**The biaxial strain in the (0001) plane at which MgHgSe2 (R3m) attains a specified density**

For MgHgSe2 (R3m), the question is which biaxial strain in the (0001) plane yields a density of 5.612 g/cm³, within 0.008 g/cm³. The answer is sought through vdW-DF-C09 calculations performed with SIESTA 5.4.2. Calculations are available only at the following settings: -1.6, -0.8, 0, +0.8 and +1.6 %.

At 0 %, the initial calculation yields 5.693 g/cm³.

At this stage the result is too high. It is known that stretching a crystal usually lowers its density. The search therefore moves to +1.6 %, where the value is 5.615 g/cm³. With this result inside the tolerance, the search stops.